# A crystal with a chosen electron affinity among films that contain aluminium

We look for a crystal among 9 films that contain aluminium with an electron affinity of 4.208 eV. A result within 0.040 eV counts. Each candidate is calculated on its own with PBEsol in VASP. The crystal structures were relaxed with r2SCAN before these calculations.

For each candidate, the band gap is already known from earlier calculations. The table shows these values.

| candidate | crystal structure | film | band gap (eV) |
|---|---|---|---|
| AlBN2(010) | Pmc2_1 | 5.0 Å | 2.0 |
| Y2ScAlO6(11-20) | P-6m2 | 7.1 Å | 3.2 |
| Al6SbAs3P2(010) | Cm | 6.1 Å | 0.9 |
| Al2PN(100) | P-4m2 | 16.0 Å | 0.6 |
| Al2GaAs3(010) | Imm2 | 12.2 Å | 1.0 |
| Al2B3As5(100) | C2 | 16.5 Å | 0.9 |
| Al2GaInN4(100) | I-4 | 11.3 Å | 0.5 |
| AlGa2In2Sb5(11-20) | R3m | 9.0 Å | 0.7 |
| AlBPN(11-20) | P3m1 | 6.3 Å | 1.8 |

I used a trend from earlier results for films that contain aluminium. In these, a larger band gap mostly comes with a smaller electron affinity.

The first candidate is Al2GaInN4(100). Its electron affinity comes out as 4.460 eV.

The result is above the target. The next candidate should have a larger band gap. We choose AlGa2In2Sb5(11-20), at 0.7 eV. It gives 3.958 eV.

A straight line through the last two results puts the target at a band gap of about 0.6 eV. Of the crystals left, Al2PN(100) comes closest, at 0.6 eV. It gives 4.214 eV.

The value is close enough to 4.208 eV. This crystal is the answer.